**Finding the biaxial strain in the (001) plane at which Zr2HfN3 (P2/m) reaches a target density**

To find the biaxial strain in the (001) plane that gives Zr2HfN3 (P2/m) a density of 9.32 g/cm³ (within 0.02 g/cm³), I ran a series of PBE calculations in SIESTA 5.4.2. The set of settings is fixed at -1.5, -0.75, 0, +0.75 and +1.5 %, and runs outside that set are not possible.

I started at +0.75 %, which gives 9.16 g/cm³. The value so far is too low. Since stretching a crystal usually lowers its density, the next setting to try is 0 %, which gives 9.24 g/cm³.

From a straight line through the two most recent results, the target should be at about -0.75 %. The run at -0.75 %, as close as possible to that, gives 9.32 g/cm³. This result is close enough to 9.32 g/cm³, and the search ends after three runs.

The full list of runs, in the order they were carried out, is below.

| strain (%) | density (g/cm³) |
|---|---|
| 0.75 | 9.16 |
| 0 | 9.24 |
| -0.75 | 9.32 |